Hf2SN2 (P-3m1): lattice parameter a against share of N replaced by C

This search varies the share of N replaced by C for Hf2SN2 (P-3m1). The target is a lattice parameter a of 3.6116 Å, give or take 0.0010 Å. The calculations use PET-OMat-S in UPET 0.3.1. Runs are possible only at 0, 8.33, 16.67 and 25 %.

First run: at 8.33 %, the value is 3.5981 Å. This lies below the target. A second run at 0 % should show which way to go. It yields 3.5893 Å.

A straight line through the last two runs reaches the target at about 21.1 %. The nearest available setting is 25 %. It gives 3.6143 Å. The target lies between the results at 8.33 % and 25 %. The next run is at 16.67 %, between the two. It gives 3.6086 Å. The search ends without a match. Settings 16.67 % and 25 % are neighbours, and 3.6116 Å falls between their results. Neither lies within the tolerance. Closest is 25 %, which gives 3.6143 Å. Interpolating between the two results gives about 21.1 %.

The runs appear below in the order in which they were carried out.

```
share replaced (%)   a (Å)
8.33                3.5981
0                   3.5893
25                  3.6143
16.67               3.6086
```